Which of the 14 films with (11-20) faces has an ionisation energy of 5.69 eV, within 0.08 eV? To answer this, candidates were calculated one after another with PBEsol in the unnamed code.

Values of band gap for each candidate, taken from earlier calculations, are listed below.

| candidate | crystal structure | film | band gap (eV) |
|---|---|---|---|
| CaCuP(11-20) | P6_3/mmc | 8.0 Å | 0.77 |
| Al2O3(11-20) | R3m | 4.5 Å | 2.90 |
| Cd5SeS4(11-20) | R3m | 4.2 Å | 2.04 |
| GeSnTeSe(11-20) | R3m | 4.2 Å | 0.80 |
| Pb3TeSeS(11-20) | P3m1 | 6.5 Å | 0.52 |
| KHgAs(11-20) | P6_3/mmc | 6.8 Å | 0.21 |
| Zn2SeS(11-20) | P3m1 | 9.7 Å | 2.19 |
| AlIn4Sb2P3(11-20) | R3m | 6.4 Å | 0.38 |
| Gd2O3(11-20) | P-3m1 | 3.7 Å | 2.42 |
| In5Sb2AsP2(11-20) | R3m | 8.7 Å | 0.89 |
| Al4SbP3(11-20) | R3m | 4.0 Å | 1.92 |
| ZnCdO2(11-20) | P3m1 | 6.8 Å | 0.91 |
| Al2SbP(11-20) | P3m1 | 14.3 Å | 0.63 |
| GaInP2(11-20) | P3m1 | 8.0 Å | 1.63 |

For films with (11-20) faces, previous calculations indicate that those with a larger band gap mostly also have a higher ionisation energy, and the next candidate was chosen on this basis.

1. The first candidate, GaInP2(11-20), gave an ionisation energy of 5.44 eV.
2. To raise the value, a candidate with a larger band gap was selected. Cd5SeS4(11-20), with 2.04 eV, gave 5.91 eV.
3. Linear estimation from the two most recent results points to a band gap of about 1.85 eV. Among the remaining crystals, Al4SbP3(11-20), with 1.92 eV, is closest and gave 5.74 eV.

This crystal thus satisfies the target of 5.69 eV and concludes the search.